The question is what shear strain ε_xy brings the shortest interatomic distance of TlBr (CsCl type) to 3.473 Å, give or take 0.001 Å. It is settled by PBE calculations in the unnamed plane-wave code. No setting other than 0, +0.29, +0.57, +0.86, +1.14, +1.43, +1.71 and +2 % can be run.

The search begins at +0.86 %, which gives 3.490 Å. The value is above the target. With only one run the direction is unclear, so 0 % is tried next, giving 3.510 Å.

On a linear estimate the target lies at about +1.59 %. The nearest setting that can be used is +1.71 %. It gives 3.470 Å. The target lies between the results at +0.86 % and +1.71 %, so the next run is at +1.43 %. It gives 3.477 Å. No available setting reaches 3.473 Å within the tolerance. The target sits between the neighbouring settings +1.43 % and +1.71 %, and a straight line between their results meets it at about +1.59 %. The nearer of the two is +1.71 %, which gives 3.470 Å.